The question was which of 10 crystals of space group P-4m2 has an effective electron mass of 0.29 mₑ, within 0.03 mₑ. We calculated the effective electron mass for one candidate at a time with r2SCAN in VASP 6.6.1.

Each candidate's minimum direct gap had been calculated earlier. These values are given below.

\begin{tabular}{lr}
\hline
candidate & minimum direct gap (eV) \\
\hline
ScAl2Ga3N6 & 2.9 \\
HfSiO4 & 3.3 \\
NaIn3Sb2Te2 & 0.5 \\
Hf4SiGeSn2O16 & 4.0 \\
CdPbS2 & 1.7 \\
Zr3HfO8 & 4.7 \\
ZnPbTe2 & 1.6 \\
LiIn3Sb2Te2 & 0.6 \\
KIn3Sb2Te2 & 0.4 \\
Zr2NiPtGe2 & 0.8 \\
\hline
\end{tabular}

Among crystals of space group P-4m2, a larger minimum direct gap had mostly gone with a larger effective electron mass in earlier results, and we chose candidates accordingly.

The search began with Hf4SiGeSn2O16. Its effective electron mass was 0.50 mₑ. This was too high, so a crystal with a smaller minimum direct gap came next: ScAl2Ga3N6, whose minimum direct gap is 2.9 eV. It gave 0.29 mₑ. This crystal met 0.29 mₑ, which ended the search after two runs.